### Finding the pressure that gives CaSe (rock salt) the right density

At what pressure does CaSe (rock salt) arrive at a density of 4.305 g/cm³, give or take 0.020 g/cm³? The search below answers this with PET-OMAD-S calculations in UPET. Because runs can only be performed at 0, 2, 4 and 6 GPa, the question comes down to choosing among these settings.

To begin with, a run at 0 GPa gives 3.914 g/cm³.

So far the result is too low. Physics offers a guide here: pressure raises the density. Following that hint, the next run uses 2 GPa and yields 4.067 g/cm³.

Fitting a straight line to the last two points puts the target near 5.1 GPa. At 6 GPa, the nearest setting available, the result is 4.318 g/cm³.

This is within the tolerance of the target value, so no further runs are needed.